Finding a crystal with a chosen minimum optical phonon frequency among crystals of space group Pm

Using the unnamed code with r2SCAN, I determine which of 9 crystals of space group Pm has a minimum optical phonon frequency of 41.2 cm⁻¹, to within 4.0 cm⁻¹, by calculating one candidate after another.

For each candidate the mean nearest-neighbour distance is available from earlier calculations and is listed here.

```
candidate  mean nearest-neighbour distance (Å)
Zn4Te3Se                                 2.554
Si2GeSn                                  2.432
Ga2AsP                                   2.388
Ga7BP8                                   2.237
Si7Sn                                    2.379
ScAl2GaN4                                1.916
Ga7BAs8                                  2.333
YAl2GaN4                                 1.929
Ga7BN8                                   1.828
```

Among crystals of space group Pm, a larger mean nearest-neighbour distance has mostly gone with a lower minimum optical phonon frequency in earlier results. I let this guide my choice. The first candidate is Ga7BAs8, which gives 63.0 cm⁻¹. The last value is too high. I continue with Si2GeSn, whose mean nearest-neighbour distance of 2.432 Å is larger, and get 46.8 cm⁻¹. Since the result exceeds the target, I choose Zn4Te3Se, with a larger mean nearest-neighbour distance of 2.554 Å. It yields 43.9 cm⁻¹. This is the crystal sought. The search is complete.